The question is at which thickness of a film with (11-20) faces the band gap of Cd2PCl (R3m) equals 1.32 eV, to within 0.05 eV. It is answered by r2SCAN calculations carried out in the unnamed code. Runs are available only at the following settings: 4.3, 6.5, 8.6 and 10.8 Å.

At 10.8 Å, the calculated value is 1.18 eV.

The first run used a setting at one end of the available range and gave a value below the target. Only settings on one side remain. The next run uses 6.5 Å and gives 1.70 eV.

With the target between the values at 6.5 Å and 10.8 Å, the setting 8.6 Å is tried. It gives 1.32 eV.

This meets the target within the tolerance, which concludes the search.

All runs described above are listed below in order of execution.

```
thickness (Å),band gap (eV)
10.8,1.18
6.5,1.70
8.6,1.32
```